The aim is to find, among 8 crystals that contain sulfur, a crystal whose effective hole mass is 0.355 mₑ within 0.010 mₑ. Each candidate is calculated in turn with BLYP+D3 in SIESTA. Previous calculations give the band gap of all candidates. They are shown in the following table.

```
candidate          band gap (eV)
Cd6SeS5 (Cm)               1.100
Mg2Zn2SeS3 (P3m1)          2.183
ZnS (P6_3mc)               2.304
Mg3ZnS2O2 (Cmmm)           2.071
Mg3ZnSO3 (Amm2)            1.143
CdS (P6_3mc)               1.200
Cd12TeSeS10 (P1)           0.866
Zn6Cd2TeSeS6 (Pm)          0.630
```

Among crystals that contain sulfur, a larger band gap mostly goes with a larger effective hole mass. This is known from earlier results. We use it to choose the next candidate.

The first candidate is Zn6Cd2TeSeS6, with an effective hole mass of 0.326 mₑ.

The result is below the target. A larger band gap is chosen next: Cd12TeSeS10, with 0.866 eV, which gives 0.350 mₑ.

This crystal is the one that was sought. Its value matches the target of 0.355 mₑ within the tolerance.